At what biaxial strain in the (0001) plane does GaIn3Te2Se2 (P3m1) have a density of 5.46 g/cm³, within 0.01 g/cm³? This is determined by calculation, using r2SCAN+D3(BJ) in GPAW 26.7.0. The settings that can be calculated are 0, +0.8, +1.6 and +2.4 %. Values in between cannot be run.

The initial run was made at 0 % and gave 5.51 g/cm³. It is known that stretching a crystal usually lowers its density. As the present value is too high, the next run uses +1.6 %, which returns 5.40 g/cm³.

A straight line through the last two runs suggests +0.73 %. The nearest setting that can be used is +0.8 %, giving 5.45 g/cm³. That is close enough to the target, and the search stops at this point.